### The share of As replaced by P at which Al2BiAs (R3m) reaches the lattice parameter a I was after

At which share of As replaced by P does the lattice parameter a of Al2BiAs (R3m) come to 4.1810 Å, within 0.0040 Å? I tried to answer this with PET-MAD-S 1.6 calculations in UPET. The settings available to me were limited to 0, 25, 50, 75 and 100 %.

I started at 100 % and got 4.1569 Å. Because I had started at an extreme setting and fallen short, there was only one direction left to go. I moved to 75 % and obtained 4.1791 Å. That result lies within the tolerance, so two runs were all it took.